### LaCrGe3 (P6_3/mmc): adjusting biaxial strain in the (10-10) plane to reach a chosen density

We want to find the biaxial strain in the (10-10) plane at which the density of LaCrGe3 (P6_3/mmc) reaches 6.832 g/cm³, within 0.030 g/cm³. To answer this, we run calculations with PET-OMat-S in UPET. We can only run the calculations at -3, -1.5, 0, +1.5 and +3 %.

The first run, at 0 %, gives 7.043 g/cm³. So far the result is too high. We know that stretching a crystal usually lowers its density. This points to +1.5 %, which yields 6.890 g/cm³.

We keep the direction of the last step and go further, to +3 %, where we get 6.736 g/cm³. The target of 6.832 g/cm³ lies between the results for +1.5 % and +3 %, two neighbouring settings, but neither result falls within the tolerance. The closest is +1.5 %, with 6.890 g/cm³. A straight line between the two results reaches the target at about +2.1 %.